The aim here is to find the pressure at which the lattice parameter a of CoRuMo4 (R-3m) reaches 3.6280 Å, within 0.0030 Å. The calculations use PBEsol in VASP. The settings available for the runs were 0, 1.5, 3 and 6 GPa, and no others.

Starting with 3 GPa, we get 3.6557 Å. The value so far is too high. Since pressure usually shortens the lattice parameters, the next setting should lie on the side that corrects this, so we try 6 GPa, which gives 3.6276 Å. That is close enough to the target of 3.6280 Å, and the search stops after two runs. If we interpolate between the runs, a value of exactly 3.6280 Å would lie near 5.96 GPa.